In this section I look among 9 crystals that contain sulfur for one whose minimum direct gap is 3.18 eV, to within 0.10 eV. Each candidate was calculated in turn with r2SCAN, using VASP 6.6.1. For each candidate the mean atomic mass is already known. It is listed in the following table.

```
candidate              mean atomic mass (u)
LiIrS2 (P-3m1)                         65.8
Cd5PbS6 (Cm)                           80.1
NaYbS2 (R-3m)                          65.0
Ag2HgSiTe3S (Cm)                      107.4
Zn5Se2S3 (I-4m2)                       58.1
ZnCu2GeSe2S2 (Pmn2_1)                  60.9
Mg6TeS5 (C2)                           36.1
Zn4Hg2SeS5 (P3m1)                      75.2
Zn2GaAgS4 (Pmn2_1)                     54.6
```

In earlier results for crystals that contain sulfur, the mean atomic mass and the minimum direct gap have mostly moved in opposite directions, a higher mean atomic mass going with a smaller minimum direct gap. I follow this trend in picking the next candidate.

The search starts with Cd5PbS6. Its minimum direct gap is 1.99 eV. This is too low, so I turned to a crystal with a lower mean atomic mass: ZnCu2GeSe2S2, whose mean atomic mass is 60.9 u. It gives 0.64 eV. With ZnCu2GeSe2S2 the value went the wrong way, against the expected tendency. Clearly the mean atomic mass does not settle the matter alone, and the search goes on. As the value is too low, I went on to Mg6TeS5, whose mean atomic mass of 36.1 u is lower. The calculation gives 3.19 eV. That matches the target of 3.18 eV, and the search among the crystals is complete.